Problem: find the number of layers for which the calculated band gap of MoS2 (R3m) lies within 0.04 eV of 0.87 eV. Method: PBE+D3(BJ), in VASP. Only the following settings are available for runs: 1, 2, 3 and 4 layers.

A first calculation at 3 layers yields 1.00 eV. Too high, but a single point says nothing about the slope. We therefore run at 4 layers, which gives 0.89 eV. Since this is within the tolerance, the search is finished after two runs.